At which biaxial strain in the (0001) plane does the minimum direct gap of Al3InN4 (P3m1) reach 2.515 eV, within 0.005 eV? Calculations with HSE06@PBE in GPAW answer this. All structures used here had first been relaxed with PBEsol. For this question the available settings are -1.5, -1, -0.5 and 0 %. No other values can be computed.

At 0 %, the first run yields 2.582 eV.
The search began at the edge of the available settings, where the result came out too high. This leaves one direction open, and the run with −0.5 % gives 2.549 eV.
Drawing a straight line through the two latest points puts the target at roughly −1.02 %. At −1 %, the nearest available setting, the result is 2.515 eV.
Since this falls within the tolerance, the search is complete after three runs.

Below, the same runs are summarized in a single table, ordered as they were carried out.

```
strain (%)  minimum direct gap (eV)
0                             2.582
−0.5                          2.549
−1                            2.515
```